The task is to find the biaxial strain in the (001) plane at which Cr3B4 (Immm) has a density of states near the Fermi level of 0.74 states/eV per atom, give or take 0.01 states/eV per atom. We use PBE in VASP and try one setting after another. Only -1, 0, +1 and +2 % are available as settings for the runs, and any answer must be chosen from among them.

We begin with a first run at +1 %, which gives 0.70 states/eV per atom.

That lies below the target, and one run alone cannot tell us the direction. A second run at +2 % gives 0.74 states/eV per atom.

The result lies within the tolerance, which means the search is finished. Reaching 0.74 states/eV per atom took two runs.